### Matching a wanted effective hole mass among crystals that contain selenium

Candidate by candidate, r2SCAN calculations in VASP 6.6.1 test 12 crystals that contain selenium for an effective hole mass within 0.04 mₑ of 0.23 mₑ.

From earlier calculations, the band gap of each candidate is known. The values are as follows.

| candidate | structure | band gap (eV) |
|---|---|---|
| Zn2BeHg3Se6 | Cm | 0.370 |
| Zn4Cd2Se3S3 | Cm | 1.585 |
| Zn3Cd2SeS4 | Cm | 1.862 |
| BiSeCl | Pnma | 2.011 |
| AlCdSbSe | R3m | 0.883 |
| LaTlSe2 | R-3m | 2.003 |
| NaIn2AgSe4 | Pc | 0.914 |
| CsPt2Se3 | R-3m | 1.238 |
| SrIn2Se4 | Cccm | 2.225 |
| ZnCu2SiSe3S | P1 | 1.342 |
| Na3SrYSe4 | P-43m | 2.979 |
| Zn7Te5SeS | Cm | 1.493 |

Earlier data on crystals that contain selenium suggest that the band gap and the effective hole mass rise together: a larger band gap mostly comes with a larger effective hole mass. The choice of candidates follows this.

We begin with Zn2BeHg3Se6, which gives 0.14 mₑ.

The result falls short. The next candidate, AlCdSbSe, has a larger band gap of 0.883 eV and yields 0.21 mₑ.

This crystal fits the target, and the search finishes after two runs.